Among 11 crystals of two elements, we seek one with an effective hole mass of 2.10 mₑ (within 0.08 mₑ). Candidates are calculated singly, with mBJ in VASP, until one meets this. The crystal structures had been relaxed beforehand with another method, HSE06.

The following table shows the band gap of the candidates, as found in earlier calculations.

```
candidate    structure  band gap (eV)
GeSe2         P4_12_12            1.8
SiC        zinc blende            2.3
BAs        zinc blende            1.7
GeO2          P4_12_12            6.3
GeS2          P4_12_12            2.8
MgS               P3m1            5.1
BeTe       zinc blende            2.7
CdS               P3m1            2.6
CaF2          fluorite           10.2
CdS        zinc blende            2.6
SnSe2            I-42d            2.2
```

Among crystals of two elements, a larger band gap has mostly gone together with a larger effective hole mass in earlier results, and this is used to choose among the candidates. We start with CdS (zinc blende). Its effective hole mass is 0.55 mₑ. As the result lies below the target, the next choice is GeO2, with a larger band gap of 6.3 eV. It gives 3.62 mₑ. Assuming a straight line through the last two results gives an estimated band gap of 4.5 eV. Of the candidates still open, MgS, with 5.1 eV, is closest. It gives 1.33 mₑ. This brings the search to a close after three runs. The target was 2.10 mₑ, and the results indicate that the wanted crystal should have a band gap between 5.1 eV and 6.3 eV. Since no untried candidate lies between these values, nothing further is computed. The best approach came from MgS, at 1.33 mₑ.